Calculations with PBEsol in GPAW 26.7.0 were made to find at which pressure the lattice parameter a of Ti2Al3Co (P4mm) would come to 2.8525 Å, with a tolerance of 0.0020 Å. Calculations could be performed at 0, 2.5, 5 and 7.5 GPa, and at these settings alone.

A first run was made at 0 GPa. It gave 2.8957 Å. The current result was too high. As pressure usually shortens the lattice parameters, the setting was moved to 2.5 GPa, where the value came out at 2.8806 Å.

The last two runs, joined by a straight line, pointed to about 7.2 GPa. The next run was therefore made at 7.5 GPa, the nearest setting available, and gave 2.8530 Å. The result was therefore close enough to the target of 2.8525 Å, and no further runs were made.

The following table gathers all the runs in the order in which they were made.

| pressure (GPa) | a (Å) |
|---|---|
| 0 | 2.8957 |
| 2.5 | 2.8806 |
| 7.5 | 2.8530 |